To find a crystal among 10 crystals of three elements whose elastic constant C13 equals 133.8 GPa within 4.0 GPa, we calculated the elastic constant C13 candidate by candidate using PET-OMAD-S in UPET 0.3.1. The following table gives, for each candidate, the mean nearest-neighbour distance known from earlier calculations.

| candidate | mean nearest-neighbour distance (Å) |
|---|---|
| Nb2SiN (P4/mmm) | 2.380 |
| Zr4AlSn (P-6m2) | 2.866 |
| GaAlP2 (P-4m2) | 2.361 |
| MgGeN2 (I-42d) | 1.925 |
| AlCuTe2 (I-42d) | 2.578 |
| Ni3Pb2O2 (R-3m) | 2.103 |
| Hf4VC5 (R-3m) | 2.245 |
| TiAlN2 (P4/mmm) | 2.064 |
| Ga3InAs4 (P-4m2) | 2.482 |
| SnPb4Se5 (I4/mmm) | 3.017 |

Among crystals of three elements, earlier results indicate that a larger mean nearest-neighbour distance is mostly accompanied by a lower elastic constant C13. This relation was used to select the next candidate.

The first candidate, Ni3Pb2O2, gives an elastic constant C13 of 39.3 GPa. As the value lies below the target, the search continued with MgGeN2, which has a smaller mean nearest-neighbour distance of 1.925 Å and gives 131.6 GPa. For MgGeN2, we obtain 131.6 GPa, which meets the target, so no further candidates were calculated beyond the two runs already made.